### Finding the pressure that gives Al4Sb2AsP (Pm) a chosen density

This section looks for the pressure at which the density of Al4Sb2AsP (Pm) comes to 3.73 g/cm³ (to within 0.01 g/cm³). The calculations use CHGNet 0.3.0 in the chgnet package. Calculations can be run only at the following settings: 0, 1.5, 3 and 4.5 GPa.

We begin at 4.5 GPa, which gives 4.02 g/cm³. So far the result is too high. Given that pressure raises the density, the setting on the side indicated is 3 GPa, and it yields 3.93 g/cm³. The last two points, joined by a straight line, reach the target at about -0.3 GPa. The closest available setting, 0 GPa, gives 3.73 g/cm³. Since this is close enough to 3.73 g/cm³, the search ends at this point.